We want to find the biaxial strain in the (100) plane at which ZrTiSe4 (P2/m) has a volume per atom of 22.160 Å³, allowing 0.030 Å³ either way. Each run is a calculation with LDA in CP2K 2026.2. Runs are available at -1, -0.5, 0, +0.5 and +1 % and at no other settings.

To begin, we try -0.5 %. The result is 21.697 Å³. The value so far is too low. We know that stretching a crystal usually gives it more volume, so the next setting to try is 0 %. It gives 21.854 Å³. From a linear estimate through the last two runs we get about +0.97 %, so we run at the nearest available setting, +1 %. It gives 22.172 Å³. That is within the tolerance, and no further runs are needed.